The pressure at which the lattice parameter b of ZrSnSe4 (Cmmm) reaches 9.0127 Å, within 0.0100 Å, is determined from PBEsol calculations performed with VASP. Runs could be performed at 0, 1.5, 3, 4.5 and 6 GPa only.

A value of 9.0984 Å results from the initial calculation at 0 GPa. The value obtained so far was too high. Since pressure usually shortens the lattice parameters, the search was moved to 1.5 GPa, where 9.0147 Å was obtained. With this value, the target of 9.0127 Å is reached within the tolerance after two runs, and the search was stopped.